**Looking for the biaxial strain in the (100) plane that gives TaAl3 (I4/mmm) the wanted density**

At which biaxial strain in the (100) plane does the density of TaAl3 (I4/mmm) come to 7.074 g/cm³, give or take 0.010 g/cm³? We answer this with r2SCAN runs in the unnamed code. The available settings are limited to -1.5, -1, -0.5 and 0 %, and the answer must be sought among these.

The first run, at 0 %, gives 6.951 g/cm³. −0.5 % is the next setting to try, since the current value is too low and stretching a crystal usually lowers its density. It comes out at 7.000 g/cm³. Good direction, too small a step. Going further to −1 % gives 7.051 g/cm³. Right direction, not far enough yet. Next is −1.5 %: 7.102 g/cm³. Neither −1.5 % nor −1 % gets within the tolerance of the target, although 7.074 g/cm³ lies between their results and the two settings are neighbours. The nearer one is −1 %, with 7.051 g/cm³. A straight line through both results crosses 7.074 g/cm³ at about −1.23 %.